**Tuning the electron affinity of ZnO (zinc blende) through the thickness of a film with (110) faces**

The electron affinity of ZnO (zinc blende) is to be brought to 4.70 eV, within 0.02 eV, by choice of the thickness of a film with (110) faces. Runs at several settings are calculated with PBE+D3(BJ)+U in VASP. All structures had been relaxed beforehand, with PBE. Runs can be performed at the following settings only: 4.9, 6.5, 8.2 and 9.8 Å.

A starting run at 4.9 Å yields 4.28 eV.

Too low a value was returned by the first run, made at an extreme setting. This left settings on a single side, of which 6.5 Å was taken next. It gave 4.52 eV.

The search is continued in the same direction, to 8.2 Å. This gives 4.59 eV.

The last step went the right way but not far enough, so 9.8 Å is tried next. It gives 4.69 eV.

The target of 4.70 eV is reached within the tolerance. No further settings were tried.